### Solving for pressure: the mean nearest-neighbour distance of Se (P3_221)

Which pressure yields a mean nearest-neighbour distance of 2.4590 Å (within 0.0010 Å) for Se (P3_221)? We answer with PBE+D3(BJ) calculations in VASP. The set of possible settings consists of 0, 2, 4 and 6 GPa and nothing in between.

The search begins at 6 GPa, which gives 2.4707 Å. The run at the extreme setting returns a value above the target. This leaves settings on one side only, and the next candidate there is 2 GPa. It yields 2.4586 Å. The result meets the target 2.4590 Å within the tolerance, and we stop here after two runs. Interpolation between the runs puts exactly 2.4590 Å at about 2.13 GPa.